Determination of the pressure that gives BiFeO3 (R3c) a specified lattice parameter a

This memo describes a search for the pressure at which BiFeO3 (R3c) has a lattice parameter a of 5.6153 Å, with a tolerance of 0.0030 Å. The calculations use PET-OMat-S in UPET. Calculations are available only at the following settings: 0, 1.5, 3, 4.5 and 6 GPa.

The starting point is 0 GPa. The result there is 5.6356 Å.
The value so far is too high. Since pressure usually shortens the lattice parameters, the next run uses 3 GPa, which gives 5.6002 Å.
From a straight line through the previous two points, the target should be reached at roughly 1.7 GPa. The next run, at 1.5 GPa, gives 5.6174 Å.
This meets the tolerance, and the search is complete after three runs.